Exercise: screening films with (010) faces that contain oxygen for a target electron affinity

The task is to find, among 10 films with (010) faces that contain oxygen, a crystal with an electron affinity of 3.00 eV, within 0.07 eV. The electron affinity is computed for one candidate after another, using PBE in VASP 6.6.1. All crystal structures had been optimized with PBEsol before the calculations.

We already know the band gap for every candidate from earlier calculations. They are collected in the following table.

```
candidate,crystal structure,film,band gap (eV)
Ge2N2O(010),Cmc2_1,5.8 Å,1.5
TaAlO4(010),Pbcn,5.6 Å,4.5
AuBiO3(010),Ama2,19.8 Å,0.7
Mg3Cd2O5(010),Immm,4.4 Å,1.7
Sr2ZnWO6(010),P2_1/c,11.2 Å,2.2
TiGeO4(010),Cmmm,6.4 Å,1.8
YNbO4(010),C2/c,16.4 Å,3.3
Y2HfSiO7(010),Cm,4.6 Å,3.2
Ta2O5(010),Pmmn,6.5 Å,2.0
Nb2O5(010),Pmmn,19.3 Å,1.3
```

Earlier results give us a guide for films with (010) faces that contain oxygen. In them, the band gap and the electron affinity mostly move in opposite directions. So a larger band gap points to a smaller electron affinity.

A first calculation for Ge2N2O(010) yields an electron affinity of 4.85 eV. The result exceeds the target. The next candidate should have a larger band gap. We take YNbO4(010), whose band gap is 3.3 eV, and obtain 3.78 eV. The last result lies above the target. We pick TaAlO4(010), since its band gap of 4.5 eV is larger. Its result is 2.98 eV. This is within the tolerance. So this crystal is the one we were looking for.